Candidates for a given band gap among films with (010) faces

Among 10 films with (010) faces, a crystal with a band gap of 3.291 eV, within 0.100 eV, is sought. Candidates are calculated one after the other with r2SCAN in the unnamed code.

The mean nearest-neighbour distance of each candidate, as known from earlier calculations, is listed in the following table.

| candidate | crystal structure | film | mean nearest-neighbour distance (Å) |
|---|---|---|---|
| Co2CuAuSi4(010) | – | 11 Å, Au at the surface | 2.30 |
| ThTi2O6(010) | C2/m | 5.7 Å | 1.89 |
| Ba3Al2Si2(010) | – | 10 Å, Ba at the surface | 2.88 |
| PbSO3(010) | P2_1/m | 10.6 Å | 1.72 |
| Al2In2PN3(010) | Cm | 8.8 Å | 1.98 |
| NiPdGe2(010) | Pmn2_1 | 11.2 Å | 2.41 |
| Zn4CdTeSe4(010) | Imm2 | 8.2 Å | 2.46 |
| ZrHfN2(010) | C2/m | 6.4 Å | 2.13 |
| Ni3Ag2Sn2(010) | Cm | 8.0 Å | 2.50 |
| NbGaO4(010) | P2/c | 16.7 Å | 1.90 |

In choosing candidates, use is made of earlier results for films with (010) faces, in which a smaller band gap was mostly found where the mean nearest-neighbour distance was larger.

A first calculation was made for ZrHfN2(010), giving 0.000 eV. Since the result was too low, ThTi2O6(010) was chosen next for its smaller mean nearest-neighbour distance of 1.89 Å. A value of 3.344 eV was obtained. With this result, the crystal sought is identified, and the search is stopped.